Here we search for the strain along [0001] under uniaxial stress at which the mean nearest-neighbour distance of CoNiSi4 (R-3m) equals 2.335 Å to within 0.001 Å, using MACE-MPA-0 in MACE 0.3.16. Calculations are only available at the following settings: 0, +1.5, +3 and +4.5 %.

We start at 0 %, which gives 2.319 Å. So far the result is too low. We know that stretching a crystal usually moves its atoms apart, and that points the search toward +3 %. The run with +3 % gave 2.336 Å. This meets the target of 2.335 Å within the tolerance, so no further runs are needed. Between the runs, an interpolation puts exactly 2.335 Å at roughly +2.82 %.